**Screening crystals of four elements for a target bulk modulus**

Goal: find one of 10 crystals of four elements with a bulk modulus of 69 GPa, within 5 GPa. Candidates are calculated one by one with PET-OMat-S+D3(BJ) in UPET 0.3.1. The table lists the mean nearest-neighbour distance of each candidate from earlier calculations.

| candidate | mean nearest-neighbour distance (Å) |
|---|---|
| GaIn4AsP4 (Cm) | 2.4860 |
| YSc3Al2N6 (C2) | 2.0977 |
| Mg3ZnTeSe3 (P1) | 2.5307 |
| AlGaIn3Sb5 (Cm) | 2.7108 |
| Ca2Mg4Se3S3 (P2/c) | 2.6465 |
| Bi6Te3Se2S4 (Cm) | 2.8603 |
| AlGa2In3As6 (P3m1) | 2.5198 |
| Sc2BiSbTe6 (Pm) | 2.9229 |
| Mg2SiSnN4 (Ama2) | 1.8679 |
| YSc2In3N6 (Cm) | 2.2869 |

Earlier results for crystals of four elements show that those with a larger mean nearest-neighbour distance mostly have a lower bulk modulus. This guides the choice. We start with Bi6Te3Se2S4. It gives 27 GPa. Too low. We pick a candidate with a smaller mean nearest-neighbour distance, Ca2Mg4Se3S3 (2.6465 Å). The result is 67 GPa. This is the crystal the search looked for.